### Locating a required elastic constant C44 among crystals of the CsCl type

Among 14 crystals of the CsCl type, we seek an elastic constant C44 of 61.20 GPa, within 4.00 GPa. Each trial is one r2SCAN calculation in VASP 6.6.1. Below, mean nearest-neighbour distance for each candidate, taken from earlier calculations.

| candidate | mean nearest-neighbour distance (Å) |
|---|---|
| InI | 3.6512 |
| HfRu | 2.7940 |
| TaW | 2.7975 |
| ScPt | 2.8498 |
| KI | 3.7175 |
| CoSi | 2.3925 |
| TiRu | 2.6584 |
| ZrRu | 2.8237 |
| TiPt | 2.7407 |
| ThAs | 3.1618 |
| ThP | 3.0807 |
| LuRu | 2.8759 |
| YAg | 3.1393 |
| ScRh | 2.7844 |

Use the trend found earlier for crystals of the CsCl type: a larger mean nearest-neighbour distance mostly means a lower elastic constant C44.

The search begins with TaW, giving 56.11 GPa. This is too low, so a crystal with a smaller mean nearest-neighbour distance comes next: ScRh, with a mean nearest-neighbour distance of 2.7844 Å. It gives 58.71 GPa. The search ends here: this crystal is the one sought, after two runs.